At which pressure does the density of VGaGe2 (R3m) come to 7.156 g/cm³, within 0.010 g/cm³? Calculations with LDA in CP2K are used to answer this. Only the following settings can be computed: 0, 1, 2 and 3 GPa.

The first run, at 0 GPa, gives 6.937 g/cm³.

So far the result is too low. It is known that pressure raises the density. This points to 1 GPa as the next setting, and it gives 7.012 g/cm³.

From a straight line through the two latest points, the target lies at about 2.9 GPa. At 3 GPa, the nearest setting, the result is 7.153 g/cm³.

The value falls inside the tolerance, which ends the search.